We search 15 crystals of the WC type for a minimum optical phonon frequency of 556.1 cm⁻¹, within 20.0 cm⁻¹, calculating one candidate at a time with PBE in Quantum ESPRESSO.

The table below gives the known mean atomic mass of every candidate.

```
candidate  mean atomic mass (u)
TiCu                       55.7
MoN                        55.0
ZrHf                      134.9
NbP                        61.9
MoSb                      108.9
TaN                        97.5
TaAs                      127.9
WC                         97.9
NbN                        53.5
VN                         32.5
NbAs                       83.9
NbC                        52.5
WN                         98.9
MoP                        63.5
MoC                        54.0
```

For crystals of the WC type, previous calculations show a trend: as the mean atomic mass rises, the minimum optical phonon frequency mostly falls. A higher mean atomic mass therefore suggests a lower minimum optical phonon frequency. We begin with MoSb. Its minimum optical phonon frequency comes out as 227.9 cm⁻¹. To raise the result, we choose NbC, whose mean atomic mass of 52.5 u is lower. The calculation gives 480.8 cm⁻¹. The last two results, joined by a straight line, reach the target at a mean atomic mass of about 35.7 u. Next comes VN, the closest left at 32.5 u, which gives 545.6 cm⁻¹. That settles the search: this crystal is the one wanted.